A net spin moment per atom of 0.301 μB, to within 0.060 μB, is the aim of a search among 13 crystals of space group Cmmm. Candidates are calculated one at a time with PBEsol in GPAW. Earlier calculations give the following values of the density of states near the Fermi level for the candidates.

| candidate | DOS within 0.2 eV of the Fermi level (states/eV per atom) |
|---|---|
| MnW | 0.89 |
| VCrO4 | 0.35 |
| Fe2Ni2N | 1.04 |
| HfMoO4 | 0.33 |
| NbCrS4 | 0.51 |
| MnMo | 1.02 |
| Fe2CoPd | 0.73 |
| Fe4Co5Pd | 0.94 |
| MnPt7 | 1.24 |
| Mn3Zn2Au | 0.86 |
| HfVS4 | 0.60 |
| NbCrTe4 | 0.70 |
| Fe3Co2Ni | 0.92 |

For crystals of space group Cmmm, a higher density of states near the Fermi level has mostly been found together with a larger net spin moment per atom. The next candidate is chosen on this basis.

MnW is calculated first and yields 0.611 μB. This is too high, so a crystal with a lower density of states near the Fermi level is taken next: Fe2CoPd, with 0.73 states/eV per atom. It gives 1.851 μB. Against the rule of thumb, the result for Fe2CoPd lies further from the target, so other factors besides the density of states near the Fermi level must play a role. The search continues. As the value is too high, HfMoO4 is calculated next, its density of states near the Fermi level being lower at 0.33 states/eV per atom. The result is 0.333 μB. The target is met by this crystal, so no further candidates are examined.